Out of 15 films with (001) faces, which has a net spin moment per atom of 1.214 μB, within 0.090 μB? I computed candidates one after another with r2SCAN in the unnamed code. Geometries come from an earlier relaxation with PBEsol.

Earlier calculations give the density of states near the Fermi level of each candidate:

```
candidate       crystal structure                     film  DOS within 0.2 eV of the Fermi level (states/eV per atom)
Mn4Fe9Co2(001)                  –  13 Å, Co at the surface                                                       0.83
FeCo2Ru(001)                    –   8 Å, Ru at the surface                                                       0.68
CoRh(001)                    C2/m                   11.8 Å                                                       0.99
FeGe(001)                   P2_13                    4.6 Å                                                       0.64
FeNi3Si4(001)                   –   9 Å, Fe at the surface                                                       0.38
VInO3(001)                   Pnma                   10.4 Å                                                       0.28
CrCoSi2(001)                 P2_1                    9.0 Å                                                       0.45
CoCu3(001)                   C2/c                    7.0 Å                                                       0.46
Fe(001)                         –  14 Å, Fe at the surface                                                       0.78
MnFeCo4(001)                    –   8 Å, Mn at the surface                                                       0.78
Ni2Pt(001)                   Immm                   15.5 Å                                                       1.14
CoS2(001)                    Pa-3                    8.1 Å                                                       0.27
AlCo(001)                    C2/m                    3.9 Å                                                       0.76
FeCo(001)                    Imma                    7.9 Å                                                       0.55
Fe3Co(001)                      –  14 Å, Co at the surface                                                       0.78
```

Among films with (001) faces, those with a higher density of states near the Fermi level have mostly had a larger net spin moment per atom in earlier results. That guides which candidate to try. The first candidate is Mn4Fe9Co2(001), with a net spin moment per atom of 2.024 μB. Too high. A lower density of states near the Fermi level should help, so FeGe(001) (0.64 states/eV per atom) comes next and yields 1.209 μB. That is the one, so no further candidates need to be checked.